The task is to find, among 9 crystals of space group I4mm, one with an elastic constant C44 of 102.79 GPa ± 4.00 GPa. The candidates are calculated one after another with PET-OMat-S in UPET 0.3.1. Earlier calculations have already determined the volume per atom of each candidate. These values are listed here.

| candidate | volume per atom (Å³) |
|---|---|
| HfTaWC3 | 11.345 |
| Fe2CoNi2 | 11.163 |
| Al3NiRu | 13.323 |
| TaNbWC3 | 11.053 |
| Hf2Ti2VN5 | 10.452 |
| BaCuGe3 | 21.838 |
| Mn2Co3Ni2 | 10.758 |
| Ti2V2Si4As3P | 14.940 |
| Nb3ZnNi | 16.140 |

For crystals of space group I4mm, earlier results suggest that a larger volume per atom usually comes with a lower elastic constant C44, so the choice follows that trend. The search begins with HfTaWC3, and the result is 139.32 GPa. The value is too high. Moving to a larger volume per atom, we calculate Ti2V2Si4As3P, whose volume per atom is 14.940 Å³, and obtain 86.97 GPa. A straight line through the last two results puts the target at a volume per atom of about 13.854 Å³. Of the remaining candidates, Al3NiRu comes nearest (13.323 Å³) and gives 104.76 GPa. With a result this close to 102.79 GPa, this crystal is the one looked for, and the search is complete.